Task: find the biaxial strain in the plane normal to [111] at which the volume per atom of Al (fcc) reaches 16.40 Å³, within 0.02 Å³. Each run calculates the volume per atom with PBEsol in the unnamed plane-wave code. Each run must use one of the following settings: -1.67, -0.83, -0.42, 0, +0.42 and +1.25 %.

A first run at 0 % yields 16.19 Å³. The value is too low, and stretching a crystal usually gives it more volume. The next setting is therefore +1.25 %, with a result of 16.39 Å³. The tolerance is met, which completes the search after two runs.